Searching among crystals of space group R3m that contain tellurium for a given shear modulus

Task: among 10 crystals of space group R3m that contain tellurium, find one with a shear modulus of 17.53 GPa ± 0.50 GPa. Each candidate is calculated separately with LDA in CP2K. For every candidate, the volume per atom is already available from previous calculations and is listed below.

```
candidate    volume per atom (Å³)
HgZnTe2                      30.5
InTlTe3                      29.8
ScGeBiTe4                    29.1
BiAsTe2S                     27.2
MgZnTe2                      30.1
GeSnTeSe                     26.0
Mo2TeSeS2                    19.3
In2GeTe3S                    26.4
GaTlTeSe                     29.0
Bi2Sb2Te3S3                  27.7
```

Guide for the choice: in earlier results for crystals of space group R3m that contain tellurium, the shear modulus was mostly lower where the volume per atom was larger. We start with In2GeTe3S and obtain 22.23 GPa. The result is above the target. We move to a larger volume per atom and take Bi2Sb2Te3S3 (27.7 Å³), which gives 26.36 GPa. Bi2Sb2Te3S3 gives a result further from the target than its volume per atom would suggest. The volume per atom is not all that counts, and the search goes on. Since that is too high, MgZnTe2, with a larger volume per atom of 30.1 Å³, is next. Result: 17.80 GPa. This crystal matches the target value 17.53 GPa, so the search stops after three runs.